The question here is at which biaxial strain in the (001) plane the mean nearest-neighbour distance of Zr3HfO8 (Amm2) reaches 2.036 Å, within 0.001 Å. I answer it with calculations using PET-MAD-S 1.6+D3(BJ) in UPET. The calculations can be set up at -3, -2, -1 and 0 %, and at no other settings.

First run: at 0 %, the value is 2.066 Å. The value so far is too high. Since stretching a crystal usually moves its atoms apart, the next run moves to -1 %, which gives 2.056 Å. A straight line through the last two runs reaches the target at about -3.0 %. The nearest available setting is -3 %, which gives 2.036 Å. This meets the target of 2.036 Å within the tolerance, which ends the search.